Goal: find the biaxial strain in the (110) plane that brings the volume per atom of PbSe (rock salt) to 28.962 Å³, give or take 0.080 Å³. Method: PET-OMAD-S, code: UPET 0.3.1. Runs are possible only at -2.4, -1.2, 0, +1.2 and +2.4 %.

At 0 % the result is 28.436 Å³. Our last value was too low, and since stretching a crystal usually gives it more volume, we know where to look next. The run at +2.4 % gives 29.212 Å³. From the last two runs, a straight line predicts the target at roughly +1.6 %. The nearest setting on offer is +1.2 %. It yields 28.820 Å³. We stop here with no setting that works. The results for +1.2 % and +2.4 % lie on either side of 28.962 Å³, and these two settings are next to each other, so there is nothing in between to try. Neither is within the tolerance. The closest is +1.2 %, giving 28.820 Å³, and a straight line between the two results crosses the target at about +1.6 %.